This section describes how I searched for the biaxial strain in the (100) plane at which the mean nearest-neighbour distance of HfNi2Si2 (I4/mmm) equals 2.371 Å within 0.001 Å, with calculations at the PBEsol level in VASP 6.6.1. Only 0, +1, +2 and +3 % can be used as settings.

The first run, at 0 %, gives 2.365 Å. I found the value to be too low. As stretching a crystal usually moves its atoms apart, the next setting to try was +2 %, and it gave 2.380 Å. A straight line through the last two runs reaches the target at about +0.8 %. The nearest available setting is +1 %, which gives 2.371 Å. This is within the tolerance of the target, so I stopped the search here.